For AlP (zinc blende), the biaxial strain in the (111) plane is sought at which its volume per atom comes to 19.992 Å³, within 0.030 Å³, by means of PBEsol calculations performed with VASP. Calculations are available only at -2.4, -1.6, -0.8 and 0 %, so the answer can be given only in terms of these settings.

At -2.4 %, the initial run produces 19.773 Å³. The value obtained so far is too low, and since stretching a crystal usually gives it more volume, the next run was placed at -0.8 %, which gave 20.236 Å³. From a straight line through the last two results, the target should be reached at about -1.64 %, and the run at the nearest available setting, -1.6 %, yields 20.004 Å³. This lies within the tolerance of the target, and the search therefore ends here.